### Tuning the lattice parameter b of FeNiB (Fmmm) by share of Fe replaced by Co

At which share of Fe replaced by Co does the lattice parameter b of FeNiB (Fmmm) come to 7.026 Å, within 0.001 Å? Calculations with PET-OMat-S in UPET are used to answer this. Results can be obtained for 0, 25, 50, 75 and 100 %, and for no setting in between or beyond.

Starting at 100 %, the result is 7.015 Å. Starting from an extreme setting gave a value that is too low. That leaves settings on one side only, and the next run, with 50 %, gives 7.018 Å. Since the last step fell short of the target, the next setting is 25 %. The result is 7.026 Å. This meets the target within the tolerance. The search ends after three runs.